Using VASP 6.6.1 with PBEsol, I determine at which pressure the Young's modulus of Al2O3 (R-3c) is 383 GPa, to within 1 GPa. My calculations are restricted to the settings 0, 1.5, 3, 4.5 and 6 GPa, so I cannot evaluate any value in between.

Run 1 is at 6 GPa. It gives 409 GPa. I began at the extreme setting of the range. That result was above the target, which leaves only the settings on one side. With 4.5 GPa I get 403 GPa. The linear estimate from the last two runs is about -0.5 GPa. The closest setting is 0 GPa. It gives 383 GPa. That meets the target of 383 GPa within the tolerance, and the search ends after three runs.